I search for the biaxial strain in the (010) plane that brings the mean nearest-neighbour distance of TiTaSi2 (Immm) to 2.6328 Å ± 0.0040 Å, calculating with PBE in CP2K. I can run calculations only at the following settings: 0, +1, +2 and +3 %.

The first run, at 0 %, gives 2.5766 Å. The value so far is too low. Since stretching a crystal usually moves its atoms apart, I moved to +1 %, which gives 2.6034 Å. The linear estimate from the last two runs is about +2.1 %. I run the closest setting, +2 %, and get 2.6303 Å. It matches the target of 2.6328 Å within the tolerance. Search complete.

The table below lists every run described above, in the order I made them.

| strain (%) | mean nearest-neighbour distance (Å) |
|---|---|
| 0 | 2.5766 |
| 1 | 2.6034 |
| 2 | 2.6303 |